Finding the strain along [100] under uniaxial stress at which SiS2 (I-42d) reaches a target minimum direct gap

We look for the strain along [100] under uniaxial stress that brings the minimum direct gap of SiS2 (I-42d) to 3.96 eV (tolerance 0.01 eV), using HSEsol in VASP 6.6.1. The crystal structures come from an earlier relaxation with PBEsol. Runs are possible only at -4.5, -3, -1.5 and 0 %.

The first run, at -3 %, gives 3.89 eV. The value is too low. To learn which way it moves, we run at 0 % as well and obtain 4.03 eV. A linear estimate places the target at about -1.5 %. Since -1.5 % is the nearest available setting, the next run uses it and gives 3.96 eV. The value falls within the tolerance. No further run is needed.